Crystals that contain platinum with a target Debye temperature: a computational search

Among 15 crystals that contain platinum, we seek one with a Debye temperature of 120 K within 10 K. The Debye temperature is calculated for one candidate at a time with PET-OMat-S in UPET 0.3.1. The following table gives the known mean atomic mass for all candidates.

| candidate | mean atomic mass (u) |
|---|---|
| Co2NiPt (C2/m) | 93 |
| PtBi (CsCl type) | 202 |
| Al12CuPt3 (Im-3m) | 61 |
| Ni2PdPt (P4mm) | 105 |
| LaPt2Si (R-3m) | 139 |
| Al7Pt (Fm-3m) | 48 |
| Nb2Al3Pt (P6_3/mmc) | 77 |
| Co2PtIr (C2/m) | 126 |
| Co2PtSi6 (Immm) | 53 |
| Co2Ni4PtIrSi8 (Pm) | 60 |
| PtGeTeSe (P4/mmm) | 119 |
| CoPd2Pt (P2/m) | 117 |
| Ca2HfPtO6 (C2/m) | 55 |
| Pt5Ir4 (I4/mmm) | 194 |
| PdPtSi (P-62m) | 110 |

Within crystals that contain platinum, a higher mean atomic mass has mostly been found together with a lower Debye temperature in previous results, and this observation informs which candidate is examined next. The first candidate is Al12CuPt3, with a calculated Debye temperature of 263 K. The value lies above the target. The next candidate, LaPt2Si, has a higher mean atomic mass of 139 u and gives 205 K. The result being too high, the search proceeds to Pt5Ir4, whose mean atomic mass of 194 u is higher. It returns 293 K. The result for Pt5Ir4 moved away from the target, contrary to the rule of thumb, indicating that the mean atomic mass is not the only factor. The search continues. With the result too high, PtBi is selected for its higher mean atomic mass (202 u). Its calculated value is 115 K. Its result meets the target of 120 K, so this is the crystal that was looked for.